Choosing the biaxial strain in the (0001) plane for a wanted volume per atom of Al3In2As5 (R3m)

Which biaxial strain in the (0001) plane brings the volume per atom of Al3In2As5 (R3m) to 24.43 Å³, within 0.07 Å³? PET-OMAD-S+D3(BJ) calculations in UPET 0.3.1 give the answer. Settings are limited to 0, +1, +2 and +3 %.

The first run, at 0 %, gives 24.22 Å³. The current result is too low. This points to +2 %, because stretching a crystal usually gives it more volume, and the run at +2 % gives 24.90 Å³. A straight line through the last two runs reaches the target at about +0.6 %. The nearest available setting, +1 %, gives 24.56 Å³. The search ends without a match. Of 0 % and +1 %, whose results enclose the target 24.43 Å³, +1 % is closer with 24.56 Å³, but still outside tolerance. A linear estimate places the target at about +0.6 %.

In order of execution, the runs described above were:

```json
[
  {"strain (%)": 0, "volume per atom (Å³)": 24.22},
  {"strain (%)": 2, "volume per atom (Å³)": 24.90},
  {"strain (%)": 1, "volume per atom (Å³)": 24.56}
]
```